Screening of crystals that contain lanthanum by elastic constant C12

This section looks for an elastic constant C12 of 153 GPa, to within 5 GPa, among 16 crystals that contain lanthanum. The elastic constant C12 of each candidate is computed separately with MACE-MPA-0 in MACE. The table below lists the formation energy of each candidate from earlier calculations.

| candidate | structure | formation energy (eV/atom) |
|---|---|---|
| LaCuPO | R-3m | -1.83 |
| CaLa2SiO6 | R-3 | -3.28 |
| La3PrCl4O4 | I4mm | -3.30 |
| LaScNb2O8 | I-4 | -3.16 |
| La3YN | Pm-3m | -0.52 |
| La2MgHfO6 | R3 | -3.51 |
| La2CuSi | P4/mmm | -0.34 |
| Li2LaSn | Heusler | -0.49 |
| Ba2LaTi3O8 | P4/mmm | -3.16 |
| Li2LaGa | Heusler | -0.27 |
| La2LuScO6 | P3m1 | -3.55 |
| LaAl6 | P4/nbm | -0.20 |
| LaTiPb | P6_3/mmc | -0.10 |
| Sr2LaRuO6 | R-3 | -2.52 |
| LaAl2BO6 | R32 | -2.73 |
| Li2LaCd | Heusler | -0.10 |

The choice is guided by earlier results for crystals that contain lanthanum, in which a higher formation energy mostly coincides with a lower elastic constant C12. For the first candidate, La3PrCl4O4, the elastic constant C12 comes out as 43 GPa. Being below the target, this calls for a lower formation energy. La2LuScO6, at -3.55 eV/atom, gives 152 GPa. This crystal satisfies the tolerance and is the one looked for, and the search concludes after two runs.